Task: find the biaxial strain in the (001) plane that gave SrRuO3 (I4/mcm) a mean nearest-neighbour distance of 2.1139 Å, to within 0.0002 Å. The calculations were done with PET-OMat-S in UPET. Calculations were limited to the settings -1.5, -0.75, 0, +0.75 and +1.5 %.

The first run, at +1.5 %, gave 2.1143 Å.
The result so far was too high. Since stretching a crystal usually moves its atoms apart, the next run used +0.75 %, which gave 2.1138 Å.
The value was within the tolerance of the target, which ended the search.
An interpolation between the runs placed the exact value of 2.1139 Å at about +0.900 %.